At which biaxial strain in the (10-10) plane does SrBi2O6 (P-31m) have a volume per atom of 16.57 Å³, within 0.05 Å³? Calculations with HSE06 in the unnamed code provide the answer. We cannot choose the setting freely, because runs are possible only at 0, +1.5, +3 and +4.5 %.

We start at 0 % and obtain 15.93 Å³.
As stretching a crystal usually gives it more volume, and the present value is too low, the search moves towards +1.5 %. With this setting we obtain 16.23 Å³.
A straight line through the last two runs reaches the target at about +3.2 %. The nearest setting available is +3 %, which gives 16.54 Å³.
The result therefore meets the target of 16.57 Å³ within the tolerance, and we end the search.